A crystal with the wanted lattice thermal conductivity at 300 K among crystals of space group P-43m that contain phosphorus

This search covers 8 crystals of space group P-43m that contain phosphorus. The aim is a lattice thermal conductivity at 300 K of 24 W/(m K), within 1 W/(m K), calculated with PET-OMAD-S in UPET, one crystal after another.

For each candidate, the transverse speed of sound is already known from earlier calculations. The table collects these values.

| candidate | transverse speed of sound (km/s) |
|---|---|
| Al3InP4 | 3.5 |
| In4As3P | 2.2 |
| In4SbP3 | 2.3 |
| AlIn3P4 | 2.7 |
| In4AsP3 | 2.5 |
| In4Sb3P | 1.9 |
| GaIn3P4 | 2.6 |
| Ga3InP4 | 3.0 |

Earlier results for crystals of space group P-43m that contain phosphorus show that those with a higher transverse speed of sound mostly have a higher lattice thermal conductivity at 300 K. This guides the choice of candidates.

First candidate: Ga3InP4. Its lattice thermal conductivity at 300 K comes out at 48 W/(m K).

Above target, so a lower transverse speed of sound is next: In4As3P (2.2 km/s) gives 24 W/(m K).

We stop at In4As3P, whose value of 24 W/(m K) meets the target. The search takes two runs.